Using VASP with PBE, the workflow calculates the work function of 12 films that contain tantalum one by one until it finds a value of 4.545 eV, within 0.030 eV. The table below lists the mean nearest-neighbour distance of each candidate, as known from earlier calculations.

```json
[
  {"candidate": "TaC(110)", "crystal structure": "rock salt", "film": "14.3 Å", "mean nearest-neighbour distance (Å)": 2.19},
  {"candidate": "TaNbCN(100)", "crystal structure": "Imm2", "film": "4.5 Å", "mean nearest-neighbour distance (Å)": 2.11},
  {"candidate": "TiTa(110)", "crystal structure": "CsCl type", "film": "11.6 Å", "mean nearest-neighbour distance (Å)": 2.74},
  {"candidate": "TaNbW3(110)", "crystal structure": "I4mm", "film": "9.1 Å", "mean nearest-neighbour distance (Å)": 2.71},
  {"candidate": "TaNbW2(001)", "crystal structure": "C2/c", "film": "9.2 Å", "mean nearest-neighbour distance (Å)": 2.71},
  {"candidate": "TaNbMo3(11-20)", "crystal structure": "R3m", "film": "4.5 Å", "mean nearest-neighbour distance (Å)": 2.58},
  {"candidate": "TiTa2C3(001)", "crystal structure": "Immm", "film": "4.7 Å", "mean nearest-neighbour distance (Å)": 2.17},
  {"candidate": "TaSiC2(11-20)", "crystal structure": "P6_3mc", "film": "6.4 Å", "mean nearest-neighbour distance (Å)": 1.89},
  {"candidate": "TaAl(10-10)", "crystal structure": "R-3m", "film": "5.9 Å", "mean nearest-neighbour distance (Å)": 2.74},
  {"candidate": "TaAlRu2(110)", "crystal structure": "P4/mmm", "film": "4.4 Å", "mean nearest-neighbour distance (Å)": 2.58},
  {"candidate": "Ta3WO8(010)", "crystal structure": "Cmmm", "film": "10.6 Å", "mean nearest-neighbour distance (Å)": 1.99},
  {"candidate": "Ta2NbCN2(010)", "crystal structure": "Amm2", "film": "9.2 Å", "mean nearest-neighbour distance (Å)": 2.06}
]
```

The choice is guided by earlier results for films that contain tantalum, where the work function is mostly larger when the mean nearest-neighbour distance is larger. Starting the search, TaNbMo3(11-20) is calculated first and gives 4.420 eV. The result falls short of the target, so the search moves to TiTa(110), whose mean nearest-neighbour distance of 2.74 Å is larger. It gives 4.537 eV. The calculation for TiTa(110) gives 4.537 eV, which meets the target. In total, two runs were needed.